A crystal with a Debye temperature of 479.21 K, within 20.00 K, was sought among 13 crystals of space group Amm2. The Debye temperature was calculated for one candidate after another with PET-MAD-S 1.6 in UPET.

From earlier calculations, the following values of mean nearest-neighbour distance are available for the candidates:

| candidate | mean nearest-neighbour distance (Å) |
|---|---|
| TaWSi2Ge2 | 2.6678 |
| WMoSO3 | 2.0374 |
| LiBC5 | 1.5663 |
| InAg7Au2Sn2 | 2.9127 |
| LiAg3Pd2H4 | 1.8423 |
| MgRu6As2P2 | 2.4235 |
| Ca2AgPb | 3.1683 |
| ZrTi2VSi8 | 2.4823 |
| TiTaAl3Ag | 2.7408 |
| ZrTi2TaSi8 | 2.5056 |
| ZrTi2NbSi8 | 2.5081 |
| La3GaIn2Pt3 | 2.8760 |
| Ti4Ta2WMoSi8 | 2.6284 |

Earlier results for crystals of space group Amm2 show that those with a larger mean nearest-neighbour distance mostly have a lower Debye temperature, and this was used to guide the choice of candidates.

1. The first calculation was done for Ca2AgPb and gave a Debye temperature of 203.42 K.
2. Too low, so the search moved to a smaller mean nearest-neighbour distance, choosing TaWSi2Ge2 at 2.6678 Å. It gave 482.66 K.

With this value the target of 479.21 K is reached within the tolerance, and this crystal was taken as the answer after two runs.